The task is to find the biaxial strain in the (0001) plane that brings the strain normal to the plane of HgSe (P3_221) to 0.835 %. A deviation of up to 0.080 % is accepted. We use PBE+D3(BJ) in VASP 6.6.1. We can compute results at -1, -0.5, +0.5 and +1 %, and at no other setting.

At +1 %, the first run yields -0.835 %. The value so far is too low. It is known that a crystal that is stretched in a plane usually gets thinner across it. The next run therefore used +0.5 % and gave -0.421 %. A linear estimate from the last two runs points to about -1.02 %. We run the closest setting, -1 %, and get 0.860 %. This is close enough to the target of 0.835 %. The search stops here.

All runs described above are listed here in order.

```
strain (%)  normal strain (%)
1                      -0.835
0.5                    -0.421
-1                      0.860
```